### Search over biaxial strain in its plane for a target mean nearest-neighbour distance of TiSnS4 (single layer)

Which biaxial strain in its plane gives TiSnS4 (single layer) a mean nearest-neighbour distance of 2.5171 Å, within 0.0030 Å? Runs with MACE-MPA-0 in MACE settle it. Calculations are limited to the settings -3, -1.5, 0, +1.5 and +3 %.

At 0 %, the first result is 2.4907 Å. The current result is too low. Because stretching a crystal usually moves its atoms apart, the step goes to +3 %. It gives 2.5165 Å. That meets the target 2.5171 Å within the tolerance. Search complete after two runs.